**Control of minimum direct gap in GeSe (Pnma) by number of layers**

The aim is to find the number of layers that brings the minimum direct gap of GeSe (Pnma) to 0.85 eV with a tolerance of 0.01 eV. Calculations are carried out at the LDA level in GPAW. Prior to these calculations, all structures were relaxed using rev-vdW-DF2. The settings considered here are limited to 1, 2, 3 and 4 layers.

The first calculation, at 2 layers, gives 0.97 eV. As the result lies above the target and the direction of change is not yet known, a second calculation is carried out at 3 layers. It gives 0.88 eV. The last step moved in the right direction but not far enough, so the next run is at 4 layers, further along. It gives 0.85 eV. The result agrees with 0.85 eV to within the tolerance, so the search ends here, after three runs in total.